Problem: at which share of Ga replaced by Al does the density of Ga3In5Sb5P3 (Pm) reach 4.84 g/cm³, within 0.02 g/cm³? Calculations with r2SCAN in VASP 6.6.1 answer this. Results can be obtained for 0, 33.3, 66.7 and 100 %, and for no other settings.

To begin, 0 % is tried, giving 5.29 g/cm³.

Result of the first run: too high, at an extreme setting. That leaves the settings on one side only. Next: 33.3 %, which gives 5.14 g/cm³.

A straight line through the last two runs reaches the target at about 100 %. The nearest available setting is 100 %, which gives 4.83 g/cm³.

Here the result meets the target of 4.84 g/cm³ within the tolerance, and the search is finished.